# Matching a specified minimum direct gap among crystals that contain sulfur

Using GPAW 26.7.0 and HSE06@PBE, the minimum direct gap is calculated for candidates from a set of 13 crystals that contain sulfur, one at a time, until a value within 0.2 eV of 6.2 eV is found. The geometries are those obtained from an earlier relaxation with r2SCAN.

For guidance, the previously known mean atomic mass of each candidate is listed.

| candidate | structure | mean atomic mass (u) |
|---|---|---|
| Zn2GaAgS4 | Pmn2_1 | 54.57 |
| Li2S | antifluorite | 15.31 |
| Mg2Zn4Te3S3 | Cm | 65.76 |
| MgZnCd2S4 | P3m1 | 55.34 |
| Mg2Zn3HgS6 | P3m1 | 53.14 |
| GaAgHg2S4 | Pmn2_1 | 88.38 |
| Zn4TeSe2S | Cm | 72.39 |
| MgZn2Hg2S5 | Imm2 | 71.65 |
| SrAgHS | P4/nmm | 57.14 |
| ZnCd5Se5S | Cm | 87.86 |
| Pb2SeS | R-3m | 131.36 |
| BeS | wurtzite | 20.54 |
| Mg2SeS | P4/mmm | 39.91 |

In earlier results for crystals that contain sulfur, crystals with a higher mean atomic mass mostly had a smaller minimum direct gap, and this is used to direct the search.

For Pb2SeS, the first crystal calculated, the minimum direct gap comes out as 0.7 eV. To raise the result, BeS is chosen, whose mean atomic mass is lower (20.54 u). Its value is 6.2 eV. This is the crystal that was looked for. No further candidates are examined.